## Finding the biaxial strain in the (001) plane that gives ZrO2 (Pca2_1) a chosen mean nearest-neighbour distance

The question here is at which biaxial strain in the (001) plane the mean nearest-neighbour distance of ZrO2 (Pca2_1) reaches 2.087 Å, within 0.001 Å. We answer it with CHGNet 0.3.0 calculations in the chgnet package. We can run the calculation at -3, -2, -1 and 0 %, and at no other setting.

A first run at 0 % yields 2.094 Å.
The result so far is too high, and stretching a crystal usually moves its atoms apart. On that basis the search continues with -2 %, which returns 2.083 Å.
A straight line through the last two runs reaches the target at about -1.3 %. The nearest available setting is -1 %, which gives 2.089 Å.
Neither -2 % nor -1 % gives a result within the tolerance, although the target of 2.087 Å lies between them and they are adjacent among the available settings. The closer of the two is -1 %, with 2.089 Å. Drawing a straight line between their results gives an estimate of about -1.3 % for the target.